### Films that contain indium: selection by ionisation energy

Sought: a crystal, out of 14 films that contain indium, whose ionisation energy is within 0.090 eV of 4.845 eV. Method: r2SCAN. Program: VASP 6.6.1. One candidate per run. The crystal structures were relaxed beforehand with PBEsol.

For each candidate, the band gap from earlier calculations is as follows.

| candidate | crystal structure | film | band gap (eV) |
|---|---|---|---|
| InAs(110) | – | 13 Å, As at the surface | 0.911 |
| In5SbAs4(100) | I-4m2 | 8.8 Å | 0.998 |
| InSb(110) | zinc blende | 13.8 Å | 0.855 |
| In2SbAs(010) | Cm | 13.4 Å | 0.870 |
| ScGaInN3(11-20) | P3m1 | 6.3 Å | 0.159 |
| InAlSb2(11-20) | R3m | 9.0 Å | 0.992 |
| AlGaInN3(100) | C2/m | 15.0 Å | 0.232 |
| In2Te5(100) | I4/m | 12.0 Å | 1.217 |
| InAlN2(11-20) | – | 7 Å, Al at the surface | 1.548 |
| In2BAsP2(100) | I-4m2 | 3.8 Å | 0.472 |
| Al3In2AsP4(11-20) | R3m | 8.0 Å | 1.661 |
| YScInN3(100) | C2/m | 9.8 Å | 1.088 |
| In3SbAsP(100) | Imm2 | 10.9 Å | 0.825 |
| In2O3(0001) | R-3c | 7.3 Å | 2.159 |

Earlier results for films that contain indium show that those with a larger band gap mostly have a higher ionisation energy. This guides the choice of candidates. The search begins with In2BAsP2(100), for which the calculated ionisation energy is 4.467 eV. Since the result falls short of the target, the search turns to In3SbAsP(100), whose band gap is larger, at 0.825 eV. Its result is 4.860 eV. With a deviation from 4.845 eV inside the tolerance, this crystal is the one sought.